Using tblite and GFN1-xTB, a series of runs was performed on TaWMo2Se8 (Pmm2) to locate the biaxial strain in the (010) plane at which its mean nearest-neighbour distance equals 2.5465 Å within 0.0020 Å. Calculations are available only at -2.4, -1.2, 0, +1.2 and +2.4 %.

Starting at +1.2 %, the calculation returns 2.5508 Å. So far the value is too high. It is known that stretching a crystal usually moves its atoms apart. The search therefore continues with -1.2 %, and the result is 2.5345 Å. Since the target falls between the values found at -1.2 % and +1.2 %, 0 % is chosen next. The result is 2.5423 Å. Neither 0 % nor +1.2 %, the two neighbouring settings whose results enclose 2.5465 Å, comes within the tolerance. The nearer result belongs to 0 % and amounts to 2.5423 Å. A linear estimate between the two points gives about +0.6 % for the target.

The following table gives all runs described above, in the order in which they were made.

```
strain (%)  mean nearest-neighbour distance (Å)
1.2                                      2.5508
-1.2                                     2.5345
0                                        2.5423
```